We looked for a volume per atom of 14.62 Å³, within 0.70 Å³, among 11 crystals of space group Cm. One candidate at a time was calculated with WC in SIESTA. Each candidate is listed below with its known mean atomic mass.

| candidate | mean atomic mass (u) |
|---|---|
| AlGa3O6 | 33.21 |
| Al2GaIn2P5 | 50.82 |
| GaCd2CuS4 | 60.79 |
| Sr3La4 | 116.93 |
| Cd4TeSe3 | 101.77 |
| AlGa2Sb3 | 88.62 |
| MgIn2Sb | 93.93 |
| V2O5 | 25.98 |
| Si5Ge6Sn | 57.91 |
| Al2Ga3InAs2N4 | 48.65 |
| Ga2AsP | 61.34 |

The search is guided by a trend seen in earlier results for crystals of space group Cm. In these, a higher mean atomic mass is mostly accompanied by a larger volume per atom.

1. We started with Sr3La4, which gave 40.03 Å³.
2. To lower the result, the next candidate needed a lower mean atomic mass. AlGa3O6, with 33.21 u, gave 10.35 Å³.
3. The last two results define a straight line that reaches the target at a mean atomic mass of about 45.25 u. The nearest remaining candidate, Al2Ga3InAs2N4 with 48.65 u, gave 15.06 Å³.

It is therefore the crystal that was looked for. The search required three runs.